### Exercise: the maximum zone-centre phonon frequency without LO shift of Cd2HgS3 (I-4m2) as a function of the biaxial strain in the (001) plane

Problem: at which biaxial strain in the (001) plane does the maximum zone-centre phonon frequency without LO shift of Cd2HgS3 (I-4m2) reach 273 cm⁻¹, within 1 cm⁻¹? We answer this with r2SCAN calculations in VASP 6.6.1. Calculations are available only at the following settings: -2, -1, 0, +1 and +2 %.

Starting at 0 %, the calculation yields 283 cm⁻¹.

One run cannot show whether to increase or decrease the setting, and the value is too high. At +2 % we obtain 273 cm⁻¹. Since this result is within the tolerance of the target, no further run is needed.